Selection from crystals that contain cadmium by formation energy

Which of 10 crystals that contain cadmium has a formation energy of -0.6560 eV/atom, within 0.0600 eV/atom? We calculate the formation energy one candidate at a time with PBE in VASP. The mean atomic mass of each candidate is already known and listed below.

```
candidate          mean atomic mass (u)
DyCd3Fe8 (R3m)                     78.9
Cd3FeNi2 (Fd-3m)                   85.1
Cd3Sn2PbS6 (Pm)                    81.2
Zn2Cd2SeS3 (Amm2)                  66.3
Mg3CdO4 (Cm)                       31.2
Zn2CdSnO4 (P4mm)                   53.2
MnCdAsCl (R3m)                     69.4
ZnCd2Te3 (P-3m1)                  112.2
MgZn3Cd2O6 (P3m1)                  45.1
Cd9Co2Ag2 (Fmm2)                  103.5
```

Prior data on crystals that contain cadmium link a higher mean atomic mass with a higher formation energy in most cases. This relation directs the search.

Starting with MnCdAsCl, we obtain a formation energy of -0.2347 eV/atom. Since the value lies above the target, we choose Zn2CdSnO4, a crystal with a lower mean atomic mass (53.2 u). It returns -0.9753 eV/atom. Linear estimation gives a mean atomic mass of about 60.2 u for the target. Among the candidates left, Zn2Cd2SeS3 lies nearest at 66.3 u, and its result is -0.6826 eV/atom. The search concludes with this crystal, which matches the target.